The question here is at which share of Si replaced by C the bulk modulus of Si (diamond) reaches 106.4 GPa, to within 4.0 GPa. We answer it with MEAM calculations in LAMMPS. The set of possible runs is fixed: 0, 12.5, 50 and 100 %.

We start at 0 %, which gives 99.2 GPa. The first setting tried sits at the edge of the range, and the result was too low. Only settings on one side are left to try. 50 % comes next and yields 230.2 GPa. The target lies between the results at 0 % and 50 %, so the next run is at 12.5 %, in between. It gives 108.5 GPa. The result lies within the tolerance, which ends the search after three runs. Between the runs, the value would be exactly 106.4 GPa at about 9.7 %, by interpolation.